The task is to identify, from 8 crystals of two elements, a crystal whose minimum direct gap equals 1.4 eV within 0.1 eV. I proceed candidate by candidate, calculating the minimum direct gap with TM in VASP. The crystal structures used here had previously been relaxed with HSE06+D3. The candidates and their known mean atomic masses are as follows.

| candidate | mean atomic mass (u) |
|---|---|
| MoS2 (P6_3/mmc) | 53.36 |
| GaSe (P-6m2) | 74.35 |
| RuO4 (C2/c) | 33.01 |
| InSe (P6_3/mmc) | 96.90 |
| Sb2S3 (Pnma) | 67.94 |
| SbS2 (C2/m) | 61.96 |
| GeI3 (R-3) | 113.33 |
| CS14 (R-3m) | 30.72 |

In earlier results for crystals of two elements, the mean atomic mass and the minimum direct gap have mostly moved in opposite directions, a higher mean atomic mass going with a smaller minimum direct gap. I follow this trend in picking the next candidate.

A first calculation, for InSe, gives 0.8 eV. This is too low, so I turned to a crystal with a lower mean atomic mass: GaSe, whose mean atomic mass is 74.35 u. It gives 1.3 eV. With this, I have found the crystal sought. The search took two runs.